# Matching a target ionisation energy within a set of films that contain arsenic

We want to find, among 11 films that contain arsenic, one with an ionisation energy of 5.61 eV (within 0.04 eV). Each candidate is calculated in turn using PBE in Quantum ESPRESSO.

The mean nearest-neighbour distance values below come from earlier calculations, one for each candidate.

| candidate | crystal structure | film | mean nearest-neighbour distance (Å) |
|---|---|---|---|
| Nb2AsP(010) | Imm2 | 3.4 Å | 2.45 |
| AlIn2As2P(010) | Cm | 4.2 Å | 2.44 |
| Ga4InAs2P3(11-20) | R3m | 6.0 Å | 2.42 |
| Al3As2P(010) | Imm2 | 12.0 Å | 2.41 |
| Ga2AsP(11-20) | P3m1 | 4.0 Å | 2.34 |
| In5As3P2(11-20) | R3m | 8.6 Å | 2.60 |
| AlAs(110) | zinc blende | 4.1 Å | 2.41 |
| BeGeAsP(11-20) | R3m | 9.5 Å | 2.23 |
| Ga5AsP4(010) | Cm | 5.9 Å | 2.38 |
| In6BiSb2AsP2(100) | – | 9 Å, Bi at the surface | 2.67 |
| Al3SbAs2(110) | – | 12 Å, Sb at the surface | 2.49 |

To choose the next candidate, it helps that for films that contain arsenic a larger mean nearest-neighbour distance has mostly gone with a lower ionisation energy in earlier results. The first candidate is Al3As2P(010), with an ionisation energy of 5.40 eV. That is too low, so the next candidate should have a smaller mean nearest-neighbour distance: Ga2AsP(11-20), with 2.34 Å. It gives 5.62 eV. That is within tolerance, so this crystal is the answer to the search.